At which strain along [010] under uniaxial stress does the uniaxial stress of NaZr2CoF11 (C2/m) come to 1.052 GPa, within 0.200 GPa? I answered this with PET-OMat-S calculations in UPET. The available settings are -2, -1, +1 and +2 %. No runs are possible between or beyond these values.

At +2 %, the first run gave 2.257 GPa. The value so far is too high. Since more stretching needs more tensile stress, I moved to +1 %, which gave 1.182 GPa. Since this lies within the tolerance, no further runs were needed. The search took two runs in total.